### Finding the share of Se replaced by Te that gives SnSe2 (CdI2 type) a chosen mean nearest-neighbour distance

For SnSe2 (CdI2 type), the share of Se replaced by Te is to be found at which the mean nearest-neighbour distance comes to 2.89 Å ± 0.02 Å. Each setting is calculated with rVV10 in the unnamed plane-wave code. Calculations are available only at the following settings: 0, 16.7, 50, 83.3 and 100 %.

Starting at 100 %, the result is 3.12 Å. The value obtained at the extreme setting used first is too high. This leaves only the settings on one side to be examined, beginning with 50 %, for which the calculation gives 2.90 Å. The deviation from the target is now within the tolerance. The search therefore ends after two runs.